For YAl2Si2 (P-3m1), the pressure is varied until the lattice parameter c comes within 0.01 Å of 6.40 Å, with each setting calculated in SevenNet 0.13.0 at the SevenNet-0 level. Only the settings 0, 2, 4, 6 and 8 GPa are available for runs.

At 0 GPa, a value of 6.57 Å is obtained in the first run. The value obtained so far is too high. Since pressure usually shortens the lattice parameters, the next run is made with 4 GPa, which gives 6.45 Å. A linear estimate places the target at about 5.7 GPa. Since 6 GPa is the nearest setting available, the next run is made there, with a result of 6.40 Å. With this result inside the tolerance, the search is complete after three runs.